The target is a volume per atom of 8.43 Å³ for MgB2H8 (P4_2nm), with a tolerance of 0.01 Å³. The biaxial strain in the (100) plane is varied between runs, each calculated with r2SCAN in GPAW. At settings other than -0.5, 0, +0.5 and +1 %, no runs could be done.

At 0 %, the first calculation yields 8.47 Å³. It is known that stretching a crystal usually gives it more volume. With the current value too high, the search therefore moves to −0.5 %, where the result is 8.43 Å³. With this value the tolerance is met, and the search is complete.